**A target minimum direct gap among crystals of three elements**

The candidates are 12 crystals of three elements. The goal is a minimum direct gap of 7.3 eV, within 0.3 eV. Each candidate is calculated separately with G0W0@PBE in VASP. The crystal structures were relaxed beforehand with PBE. The mean atomic mass of every candidate is already known and is listed below.

| candidate | mean atomic mass (u) |
|---|---|
| ZrGe3O8 (C222) | 36 |
| Tl2SiF6 (Fm-3m) | 61 |
| Si3GeO8 (Cmmm) | 24 |
| CaTiO3 (R3m) | 27 |
| ScAlO3 (R3c) | 24 |
| Hf3TiS8 (P-4m2) | 70 |
| GeSnS2 (R3m) | 64 |
| Ga2AsP (P3m1) | 61 |
| LiBiO3 (R-3) | 53 |
| Li7Ag2N3 (R-3m) | 26 |
| Sc3GaN4 (P4/mmm) | 33 |
| KNaO (half-Heusler) | 26 |

Earlier results cover crystals of three elements. They show that a higher mean atomic mass mostly comes with a smaller minimum direct gap. The workflow uses this to pick candidates.

Candidate one is Ga2AsP. It yields 1.3 eV. Since the value is too low, the next crystal needs a lower mean atomic mass. ScAlO3 has a mean atomic mass of 24 u. Its calculated value is 7.4 eV. The target of 7.3 eV is met by this crystal. The search stops after two runs.